**Pressure as a means to set the lattice parameter a of TaNbS5 (Imma)**

PBE calculations with CP2K locate the pressure giving TaNbS5 (Imma) a lattice parameter a of 4.810 Å (tolerance 0.001 Å). Calculations are available only at 0, 0.5, 1, 1.5 and 2 GPa.

The run at 0 GPa returns 4.839 Å. With the value too high, the next step follows from physics: pressure usually shortens the lattice parameters. Hence 1 GPa, giving 4.822 Å. Linear estimation puts the target at about 1.71 GPa. The nearest setting available is 1.5 GPa, giving 4.814 Å. Moving further in the same direction, to 2 GPa, yields 4.807 Å. No available setting reaches the target of 4.810 Å within tolerance. The results for the neighbours 1.5 GPa and 2 GPa lie on either side, with 2 GPa closest at 4.807 Å. A straight line between them meets the target at about 1.79 GPa.